**Control of the mean nearest-neighbour distance of ZnCd4Se2S3 (Imm2) by the share of Cd replaced by Mg**

Which share of Cd replaced by Mg gives ZnCd4Se2S3 (Imm2) a mean nearest-neighbour distance of 2.4313 Å, within 0.0010 Å? Runs with PBEsol in VASP settle the question. Calculations are available only at the following settings: 0, 37.5, 50, 87.5 and 100 %.

The first run, at 37.5 %, gives 2.4469 Å. This is too high, and one run does not show which way to go. A second run at 0 % gives 2.4710 Å.

By a linear estimate, the target lies at about 62 %. The next run uses the nearest available setting, 50 %, and gives 2.4430 Å. A linear estimate from the last two runs points to about 71 %. The closest setting available is 87.5 %, which gives 2.4312 Å. With this value inside the tolerance, the search is complete after four runs.

The following table gives every run in order of execution.

| share replaced (%) | mean nearest-neighbour distance (Å) |
|---|---|
| 37.5 | 2.4469 |
| 0 | 2.4710 |
| 50 | 2.4430 |
| 87.5 | 2.4312 |